Finding the strain along [0001] under uniaxial stress that gives GaAl3N4 (P3m1) the wanted uniaxial stress

We want to find the strain along [0001] under uniaxial stress at which GaAl3N4 (P3m1) has a uniaxial stress of -5.8 GPa, within 0.6 GPa. The runs are done with LAK in VASP. Keep in mind that calculations are available only at -1.6, -0.8, +0.8 and +1.6 %, so the answer has to be one of these settings.

A first run at -0.8 % gives -3.0 GPa.

So far the result is too high. Recall that more stretching needs more tensile stress. Following that, we try -1.6 % next and obtain -6.0 GPa.

The target is met within the tolerance, and the search is complete.

Interpolated between the runs we made, the setting for exactly -5.8 GPa is about -1.547 %.